I looked for the biaxial strain in the (001) plane at which the mean nearest-neighbour distance of BaTiO3 (cubic perovskite) reaches 2.1712 Å, within 0.0010 Å, by calculating it with optB88-vdW in CP2K. Only -1.5, -0.75, 0, +0.75 and +1.5 % can be used as settings.

The first run, at 0 %, gives 2.1821 Å. At this point the result was too high. It is known that stretching a crystal usually moves its atoms apart, so the next run used −1.5 % and gave 2.1600 Å. A straight line through the last two runs reaches the target at about −0.74 %. The nearest available setting is −0.75 %, which gives 2.1710 Å. This is within the tolerance of the target, so I stopped the search here.